At which isotropic strain does the width of the top valence band of ZnSe (zinc blende) reach 2.88 eV, within 0.03 eV? Calculations with LDA in the unnamed code answer this. Calculations can be done at -3, -2.5, -1, -0.5, 0, +0.5, +1, +1.5, +2, +2.5 and +3 % and at no other setting.

The first run, at 0 %, gives 2.96 eV. With the value too high and the direction unknown after one run, the next run is at −1 %. It yields 3.11 eV. A linear estimate from the last two runs puts the target at about +0.53 %. The nearest available setting, +0.5 %, gives 2.88 eV. With this value the target of 2.88 eV is met, and no further run is needed.